At which biaxial strain in the (110) plane does the density of SrTiO3 (cubic perovskite) reach 5.121 g/cm³, within 0.008 g/cm³? Calculations with PET-OMAD-S in UPET 0.3.1 answer this. Calculations are available only at the following settings: 0, +0.8, +1.6 and +2.4 %.

A first run at 0 % yields 5.177 g/cm³. The value so far is too high. Since stretching a crystal usually lowers its density, the next setting should lie on the side this indicates, so we try +0.8 %. It gives 5.120 g/cm³. The result lies within the tolerance, so no further runs are needed. For exactly 5.121 g/cm³, interpolation between the runs gives about +0.786 %.